Selecting from films that contain silicon by ionisation energy

The task is to find, among 8 films that contain silicon, the one with an ionisation energy of 5.31 eV within 0.10 eV. Calculations with PBE in Quantum ESPRESSO treat the candidates one by one. Earlier calculations provide the mean nearest-neighbour distance of every candidate. The table shows these values.

| candidate | crystal structure | film | mean nearest-neighbour distance (Å) |
|---|---|---|---|
| Si3N4(0001) | – | 7 Å, N at the surface | 1.6877 |
| TiSiO4(110) | I4_1md | 4.4 Å | 1.7460 |
| SiCO4(110) | C222_1 | 9.0 Å | 1.3889 |
| SiPbC2(11-20) | R3m | 6.8 Å | 1.8438 |
| MgSiO3(100) | C2/m | 6.3 Å | 1.7248 |
| ZnSiN2(11-20) | R3m | 7.7 Å | 1.7703 |
| CdSiSbN(11-20) | P3m1 | 9.8 Å | 2.0444 |
| SiO2(100) | C222_1 | 8.8 Å | 1.6048 |

In earlier results for films that contain silicon, the ionisation energy is mostly lower when the mean nearest-neighbour distance is larger. The candidates are chosen with this in mind.

Starting with TiSiO4(110), the search obtains 8.03 eV.

Too high. A candidate with a larger mean nearest-neighbour distance follows, namely SiPbC2(11-20) at 1.8438 Å, and yields 3.81 eV.

A straight line through the last two results puts the target at a mean nearest-neighbour distance of about 1.8090 Å. Among the remaining candidates, ZnSiN2(11-20) comes nearest (1.7703 Å) and gives 5.53 eV.

The search ends without a match. The results so far and the rule that guides the search place the wanted crystal at a mean nearest-neighbour distance between 1.7703 Å and 1.8438 Å, but no untried candidate falls in that range. The closest result belongs to ZnSiN2(11-20), at 5.53 eV.